### Finding the strain along [0001] under uniaxial stress for a set effective hole mass in Y2SeO2 (P-3m1)

Here, PBEsol calculations in SIESTA locate the strain along [0001] under uniaxial stress that gives Y2SeO2 (P-3m1) an effective hole mass of 0.607 mₑ to within 0.004 mₑ. Only the settings -2, -1, 0, +1 and +2 % are available for this search.

The first run, at 0 %, gives 0.627 mₑ.

The result lies above the target. A second run at +2 % shows the direction and gives 0.587 mₑ.

A linear estimate from the last two runs puts the target near +1.0 %. The run at +1 %, the closest setting available, gives 0.606 mₑ.

This lies within the tolerance, so the search stops here.